### The ionisation energy of NbReMo2S8 (single layer) as a function of biaxial strain in its plane

We search for the biaxial strain in its plane that brings the ionisation energy of NbReMo2S8 (single layer) to 5.428 eV, with a tolerance of 0.005 eV. Each run uses RPBE in Quantum ESPRESSO 7.5. All structures had been relaxed beforehand with PBEsol. The choice of settings is limited to 0, +1, +2 and +3 %.

A first run at 0 % returns 5.510 eV. The first result, taken at an end of the range, was too high. This leaves only one direction open. Running with +2 % gives 5.431 eV. The deviation from the target of 5.428 eV is within the tolerance, so no further runs are needed.